At what biaxial strain in the (100) plane does the band gap of Al3Ga2P4N (Cm) come to 1.068 eV, within 0.004 eV? Calculations with revPBE+D3 in SIESTA answer this. The crystal structures had been relaxed beforehand with PBEsol. The available settings are limited to -1.5, -1, -0.5 and 0 %.

Our first try is at 0 %, which gives 1.155 eV. The first run already used a setting at one end of the range, and its result came out too high. That leaves only the settings on one side, so the next run uses -1 %, which gives 1.106 eV. Drawing a straight line through the last two results, we expect the target near -1.78 %. We take the closest available setting, -1.5 %, and get 1.070 eV. This is close enough to the target, and no further runs are needed.

To close this part, the table below shows each of the runs in turn, in the order they were made.

```
strain (%)  band gap (eV)
0                   1.155
-1                  1.106
-1.5                1.070
```